For NaSbF6 (Fm-3m), the strain along [110] under uniaxial stress giving a volume per atom of 18.207 Å³ (within 0.004 Å³) is determined by PET-OMAD-S+D3(BJ) calculations in UPET. Runs can be made at -0.8, 0, +0.8 and +1.6 % and at no other settings.

The first run, at +0.8 %, gives 18.266 Å³.

The current value is too high, and stretching a crystal usually gives it more volume. The search therefore moves to -0.8 %, which yields 18.209 Å³. At -0.8 %, with 18.209 Å³, the target is met. In total, two runs were needed.